### Exercise: searching films with (111) faces for a wanted ionisation energy

The task is to find, among 13 films with (111) faces, a crystal whose ionisation energy is 8.06 eV. A deviation of 0.20 eV is allowed. The calculations use PBE in GPAW 26.7.0, one crystal after another.

From earlier calculations, each candidate has a known band gap. The table gives them.

```
candidate	crystal structure	film	band gap (eV)
Li2Te(111)	–	11 Å, Li at the surface	2.855
Na2Li4Te3(111)	–	11 Å, Na at the surface	1.651
CaF2(111)	fluorite	15.9 Å	6.652
SrF2(111)	fluorite	13.5 Å	6.302
Si4Cl(111)	–	13 Å, H-capped, Cl at the surface	0.872
Ag2O(111)	Pn-3m	8.3 Å	0.517
BaCl2(111)	fluorite	17.1 Å	5.324
Mg2Ge(111)	antifluorite	7.4 Å	0.678
Ca2HF3(111)	–	13 Å, H at the surface	4.574
Cs2SnI6(111)	Fm-3m	13.9 Å	0.486
Rb2SnBr6(111)	Fm-3m	19.1 Å	1.451
Li4Cu2Te3(111)	–	11 Å, Cu at the surface	0.918
Cu2O(111)	Pn-3m	10.0 Å	0.490
```

Earlier results for films with (111) faces show that those with a larger band gap mostly have a higher ionisation energy. We use this to choose the next candidate. The first candidate is Si4Cl(111). Its ionisation energy comes out as 5.71 eV. The result lies below the target. So we turn to Ca2HF3(111), which has a larger band gap of 4.574 eV. Its value is 5.98 eV. This is too low. So we pick a crystal with a larger band gap: CaF2(111), with 6.652 eV. It gives 8.04 eV. This crystal meets the target of 8.06 eV. We stop after three runs.